Among 11 crystals with the rock-salt structure, we seek one whose elastic constant C12 equals 58.5 GPa within 10.0 GPa. The elastic constant C12 is computed with CHGNet 0.3.0 in the chgnet package, for a single candidate per run. For each candidate, the volume per atom is known from previous calculations, as listed here.

| candidate | volume per atom (Å³) |
|---|---|
| PbSe | 30.045 |
| YBi | 31.982 |
| YAs | 24.754 |
| ZrN | 12.284 |
| MgSe | 20.775 |
| VC | 9.019 |
| ScP | 18.984 |
| TiC | 10.172 |
| ZnO | 10.153 |
| TaN | 10.844 |
| LaAs | 28.954 |

The choice is guided by earlier results for crystals with the rock-salt structure. In those, crystals with a larger volume per atom mostly show a lower elastic constant C12.

1. We start with PbSe and obtain an elastic constant C12 of 30.9 GPa.
2. That is too low, so a crystal with a smaller volume per atom is next: YAs, with a volume per atom of 24.754 Å³. It gives 45.6 GPa.
3. From a linear estimate through the two most recent results, the target should lie at a volume per atom of about 20.111 Å³. The next candidate is MgSe, with 20.775 Å³, and it gives 28.6 GPa.
4. The result for MgSe moved away from the target, against the rule of thumb. So the volume per atom is not all that counts. We continue the search. Since we are below the target, we move to a smaller volume per atom. ScP, at 18.984 Å³, gives 61.1 GPa.

This value matches the target of 58.5 GPa, so the crystal is the one sought, and we stop here.